**Using the biaxial strain in the (10-10) plane to reach a given density for MgZn2O3 (P3m1)**

At what biaxial strain in the (10-10) plane does the density of MgZn2O3 (P3m1) reach 4.856 g/cm³, to within 0.010 g/cm³? We answer this with calculations using MACE-MPA-0+D3(BJ) in MACE. Calculations are possible at -4.5, -3, -1.5 and 0 %, but not at any setting in between.

A first run at -3 % yields 4.792 g/cm³. At this stage the value is too low. We know that stretching a crystal usually lowers its density, so we move to -4.5 % and obtain 4.861 g/cm³. The target of 4.856 g/cm³ is met within the tolerance, and the search ends here.